**Screening crystals that contain chlorine for a target volume per atom**

Among 16 crystals that contain chlorine, one with a volume per atom of 21.9 Å³ (within 0.7 Å³) is sought. Candidates are calculated one after the other with PET-OMat-S in UPET 0.3.1. Values of mean atomic mass are known in advance for all candidates and are shown below.

```
candidate    structure  mean atomic mass (u)
Li3AgCl4          R-3m                    34
RbTl5BrCl5        Pmmm                   114
Rb4AgCl5          Immm                    63
CsRbTl2Cl6       F-43m                    84
Na3LiBr3Cl         R3m                    44
KAgCl2           P-3m1                    54
Li2CuBr2Cl        P3m1                    45
Au3BrCl2          Immm                   124
Rb2InAgCl6       Fm-3m                    61
Rb2SnBr3Cl3       Fmm2                    71
Rb2TaCl6         Fm-3m                    63
ZrCl2         fluorite                    54
ZnSiCl6            R-3                    38
CdSn2Cl6         P-31m                    63
In3BrCl2         P-6m2                    83
CsCuCl2           Cmcm                    67
```

Since earlier results for crystals that contain chlorine show that a larger volume per atom is mostly found together with a higher mean atomic mass, the candidates were chosen accordingly.

The search begins with Rb2TaCl6. Its volume per atom comes out as 30.4 Å³. This is too high, so a crystal with a lower mean atomic mass is taken next: Li3AgCl4, with a mean atomic mass of 34 u. It gives 18.4 Å³. From a straight line through the two most recent results, a mean atomic mass of about 42 u is expected to meet the target. Na3LiBr3Cl, with 44 u, is nearest among those left and yields 31.9 Å³. The linear estimate based on the last two points gives a mean atomic mass of about 37 u. Among the candidates not yet calculated, ZnSiCl6 is closest at 38 u. It gives 21.5 Å³. The target is met by ZnSiCl6, which gives 21.5 Å³. In total, four runs were needed.